At which biaxial strain in the (001) plane does Zr3Hf3O2 (C2) have a mean nearest-neighbour distance of 2.264 Å? A deviation of up to 0.001 Å is accepted. The search uses SevenNet-l3i5 calculations run in SevenNet. Only the settings -2, -1, 0, +1 and +2 % are available for runs.

The first run is made at -1 %. It gives 2.251 Å.

The current value is too low. It is known that stretching a crystal usually moves its atoms apart. The next setting is chosen on that basis. The run uses +1 %. It gives 2.259 Å.

A linear estimate from the last two runs gives about +2.2 %. The closest setting available is +2 %. The run there gives 2.264 Å.

This matches the target of 2.264 Å closely enough. The search ends.